Target: a volume per atom of 31.201 Å³ for ZnCdTe2 (P-4m2), within 0.060 Å³. The setting to vary is the biaxial strain in the (110) plane. All runs use PBEsol in the unnamed code. Only -2.4, -1.2, 0, +1.2 and +2.4 % can be used. Other settings are not available for runs.

The search starts at 0 %. The result is 30.916 Å³.

The value so far is too low. It is known that stretching a crystal usually gives it more volume. The next setting is therefore +2.4 %. It gives 31.422 Å³.

The last two runs suggest, on a straight line, a setting of about +1.4 %. The nearest available one is +1.2 %. At +1.2 %, the value is 31.182 Å³.

This is within the tolerance. The search ends.